## The shear modulus across crystals that contain caesium: locating a target value

Sequential rev-vdW-DF2 calculations in CP2K are used to identify, among 9 crystals that contain caesium, a crystal with a shear modulus of 5 GPa within 1 GPa. The mean nearest-neighbour distance of the candidates, known from previous calculations, is listed below.

| candidate | structure | mean nearest-neighbour distance (Å) |
|---|---|---|
| CsCdBr3 | cubic perovskite | 3.01 |
| CsSr4 | R-3m | 4.28 |
| CsF | rock salt | 3.02 |
| CsRbNaScF6 | P4/nmm | 2.27 |
| CsH | rock salt | 3.18 |
| CsRbCd2Br6 | Fm-3m | 3.00 |
| CsRbPdIBr5 | Imm2 | 2.82 |
| CsSrBrCl2 | P4mm | 3.06 |
| CsSrBr2Cl | Pm | 3.10 |

Among crystals that contain caesium, previous calculations indicate that those with a larger mean nearest-neighbour distance mostly have a lower shear modulus, which is used to select the next candidate. Initial candidate: CsRbPdIBr5, with 7 GPa. Since the result is too high, the next candidate has a larger mean nearest-neighbour distance. CsRbCd2Br6, with 3.00 Å, gives 14 GPa. The rule of thumb fails for CsRbCd2Br6, showing that mean nearest-neighbour distance is an incomplete guide. Further candidates are evaluated. The next candidate, CsSr4, has a larger mean nearest-neighbour distance of 4.28 Å, chosen because the last result was too high. Its result is 5 GPa. The crystal therefore matches the target of 5 GPa within tolerance, after three runs.